We look for the pressure that brings the lattice parameter a of LaGa2Ni (Cmmm) to 4.0379 Å within 0.0070 Å, using LDA in CP2K. The set of possible settings consists of 0, 3, 6 and 12 GPa and nothing in between.

At 0 GPa, the first calculation yields 4.1744 Å. The current result is too high. We use the fact that pressure usually shortens the lattice parameters and choose 6 GPa as the next setting. This run gives 4.0989 Å. A linear estimate puts the target at about 10.8 GPa. The closest available setting is 12 GPa, which yields 4.0375 Å. We accept this result, since it falls within the tolerance around the target 4.0379 Å. The search ends after three runs.